**Search among crystals that contain niobium by volume per atom**

Calculations with PBE in Quantum ESPRESSO 7.5 are made, candidate by candidate, to find which of 9 crystals that contain niobium reaches a volume per atom of 11.897 Å³ within 0.200 Å³.

For every candidate, the mean atomic mass is available in advance, as listed here.

| candidate | structure | mean atomic mass (u) |
|---|---|---|
| NaLiNb2O6 | Cmmm | 31.2 |
| Nb8CN7 | P-3m1 | 53.3 |
| NbW2 | Cmmm | 153.5 |
| NbAlN | P4/nmm | 44.6 |
| NbCrO4 | I4_1md | 34.8 |
| Ba2ZrNbO6 | P4/mmm | 55.5 |
| TaNbIn2Fe4 | R-3m | 90.9 |
| Nb6AuIr | P-4m2 | 118.3 |
| LuNbSi2O8 | I-4m2 | 37.7 |

The choice is guided by earlier results for crystals that contain niobium, in which a higher mean atomic mass mostly came with a larger volume per atom. Calculation of the first candidate, Ba2ZrNbO6, yields 14.605 Å³. With the result too high, NaLiNb2O6 is calculated next, as its mean atomic mass of 31.2 u is lower. The value obtained is 11.878 Å³. The target of 11.897 Å³ is met, so this is the crystal that was looked for.